Using Quantum ESPRESSO with PBE+U, I determine which of 10 crystals of three elements has a minimum direct gap of 1.363 eV, to within 0.200 eV, by calculating one candidate after another. All structures used here had first been relaxed with PBE.

The mean atomic mass is already known for each candidate:

```
candidate         structure  mean atomic mass (u)
Ti3Bi4O12            I4/mmm                    62
Zr3HfO8                Immm                    48
Cu2PbO2                C2/c                    73
HfSi2O6                  C2                    37
CaCu2O2            I4_1/amd                    40
Cd2SiO4              I4/mmm                    45
Ti3Bi4O12              C2/m                    62
BaZnF4               Cmc2_1                    46
PbTiO3     cubic perovskite                    61
Cd2TeSe                 R3m                   108
```

I guide the choice by a trend seen in earlier results for crystals of three elements: those with a higher mean atomic mass mostly have a smaller minimum direct gap.

My first calculation is for CaCu2O2. It gives 2.166 eV. The value is above the target. I move to Zr3HfO8, whose mean atomic mass is higher (48 u), and obtain 3.630 eV. For Zr3HfO8, the value went the wrong way, contrary to the rule of thumb, so the mean atomic mass does not decide everything. I go on. Since the result exceeds the target, I choose Cu2PbO2, with a higher mean atomic mass of 73 u. It yields 1.234 eV. This crystal is the one I was looking for, so the search ends here.